We ask at which share of Al replaced by Ga the volume per atom of LiAlO2 (R-3m) reaches 8.85 Å³, within 0.04 Å³, and answer this with PBEsol calculations in VASP 6.6.1. Runs are available at 0, 33.3, 66.7 and 100 % and at no other settings.

The first run, at 66.7 %, gives 8.60 Å³. That falls short of the target. To find out which way the setting should move, we ran a second calculation at 100 %, which gives 8.86 Å³. This is close enough to 8.85 Å³ to satisfy the tolerance, and the search stops at this point.